Which of 12 films that contain zinc has a maximum atomic spin moment of 4.14 μB, within 0.20 μB? The maximum atomic spin moment is calculated with PBEsol in Quantum ESPRESSO, one candidate at a time.

For each candidate, the density of states near the Fermi level is known from earlier calculations:

```
candidate          crystal structure                     film  DOS within 0.2 eV of the Fermi level (states/eV per atom)
MnZnSe2(10-10)                 P-3m1                    9.8 Å                                                      0.265
MnZn(110)                  CsCl type                   10.4 Å                                                      0.778
Mg5Mn2Zn3O10(001)                  –  11 Å, Mn at the surface                                                      0.051
ZnAlGa2Co4(110)                    –   8 Å, Zn at the surface                                                      0.886
ZnCo2Sn(110)                  P4/mmm                    8.6 Å                                                      0.881
ZnCoSO(11-20)                   P3m1                    5.2 Å                                                      0.542
MnZnO2(11-20)                  P-6m2                    5.3 Å                                                      0.183
NbZn2Fe(110)                  P4/mmm                    7.7 Å                                                      0.654
HfTiZn(001)                        –  11 Å, Hf at the surface                                                      0.831
CaMnZn2(100)                  P4/nmm                    4.0 Å                                                      0.836
Mn2ZnAl(110)                  P4/mmm                    5.7 Å                                                      0.803
Mn2ZnNi(110)                  P4/mmm                    8.2 Å                                                      0.655
```

Earlier results for films that contain zinc show that those with a higher density of states near the Fermi level mostly have lower values of maximum atomic spin moment. This guides the choice.

For ZnAlGa2Co4(110), the first candidate, the maximum atomic spin moment is 0.31 μB. The value is too low, so MnZnO2(11-20) is tried next for its lower density of states near the Fermi level of 0.183 states/eV per atom. It gives 3.82 μB. A straight line through the last two results puts the target at a density of states near the Fermi level of about 0.119 states/eV per atom. Of the crystals left, Mg5Mn2Zn3O10(001) comes nearest (0.051 states/eV per atom), and it gives 3.97 μB. This is the crystal that was looked for, and the search ends.